A search among crystals of space group Pmm2 for a chosen shear modulus

Among 14 crystals of space group Pmm2, I wanted to find one with a shear modulus of 169 GPa, allowing 3 GPa. Rather than calculating all of them, I computed the shear modulus with PET-OMAD-S in UPET for one candidate after another.

I begin with the volume per atom of the candidates, known from earlier calculations and given in the table below.

| candidate | volume per atom (Å³) |
|---|---|
| AgPtW2 | 15.417 |
| Al2Ga2PN3 | 12.825 |
| TaNb5P6 | 15.517 |
| MgZn5Se6 | 22.971 |
| Si5Ge6Pb | 22.609 |
| ScAuTeS | 22.013 |
| WMoSiC | 12.702 |
| Zn3Ag3Sn2 | 18.210 |
| Ti2TaMoSi4 | 14.660 |
| TaNb3Bi2P2 | 19.023 |
| In8SbAs6P | 28.613 |
| TaMoN2 | 10.264 |
| AlIn3SbN3 | 17.806 |
| In2Cd3Pt3 | 17.811 |

Earlier results for crystals of space group Pmm2 show that those with a larger volume per atom mostly have a lower shear modulus. I use this to guide the choice of the next candidate.

I began with In2Cd3Pt3, for which the shear modulus comes out as 27 GPa.

Since the value falls short of the target, the next candidate should have a smaller volume per atom. I chose WMoSiC (12.702 Å³) and obtained 83 GPa.

Too low. The next choice is therefore TaMoN2, with a smaller volume per atom of 10.264 Å³. Its result is 170 GPa.

This is the crystal I was looking for, so the search ends here, after three runs.